The volume per atom of TiWO4 (Cmmm) as a function of strain along [100] under uniaxial stress, and where it meets the target

The question is at which strain along [100] under uniaxial stress the volume per atom of TiWO4 (Cmmm) reaches 10.673 Å³, to within 0.009 Å³. We answer it by calculation with PET-OMAD-S in UPET. The calculations are limited to a fixed set of settings, namely -3, -2, -1 and 0 %, and no values in between are available.

At −3 %, the starting point, the result is 10.545 Å³. The value so far is too low. Since stretching a crystal usually gives it more volume, the next setting should lie on the side this indicates, and so we take −1 %, which gives 10.670 Å³. With this the target of 10.673 Å³ is reached within the tolerance, and the search ends after two runs.